We want to find, among 9 films that contain sulfur, a crystal whose electron affinity is 3.522 eV, allowing 0.060 eV. The electron affinity is calculated for one candidate after another with r2SCAN+D3(BJ) in VASP. Before these calculations, the structures had been relaxed with a different method, PBEsol.

Before choosing, we list the band gap of each candidate, which earlier calculations have already provided.

<table>
<tr><th>candidate</th><th>crystal structure</th><th>film</th><th>band gap (eV)</th></tr>
<tr><td>MgS(110)</td><td>rock salt</td><td>11.0 Å</td><td>2.3</td></tr>
<tr><td>GaInS2(100)</td><td>Pmn2_1</td><td>7.5 Å</td><td>1.7</td></tr>
<tr><td>SnS2(110)</td><td>I-42d</td><td>12.2 Å</td><td>1.9</td></tr>
<tr><td>Be2Cd3TeS4(100)</td><td>I-4m2</td><td>7.7 Å</td><td>1.1</td></tr>
<tr><td>Bi2SO2(101)</td><td>I4/mmm</td><td>10.9 Å</td><td>2.0</td></tr>
<tr><td>CdHgTeS(11-20)</td><td>P3m1</td><td>4.4 Å</td><td>2.2</td></tr>
<tr><td>Cd2HgSeS2(11-20)</td><td>P3m1</td><td>8.4 Å</td><td>1.6</td></tr>
<tr><td>Zn2TeS(11-20)</td><td>P3m1</td><td>4.0 Å</td><td>3.4</td></tr>
<tr><td>Mg3Te2S(11-20)</td><td>P-3m1</td><td>10.0 Å</td><td>1.0</td></tr>
</table>

We are guided by earlier results for films that contain sulfur, in which those with a larger band gap mostly show a smaller electron affinity. The first candidate is Mg3Te2S(11-20), and its electron affinity comes out as 3.831 eV. Since the value is too high, we pick a candidate with a larger band gap. That is Be2Cd3TeS4(100), at 1.1 eV, which yields 3.494 eV. This crystal satisfies the requirement, and we can stop after two runs.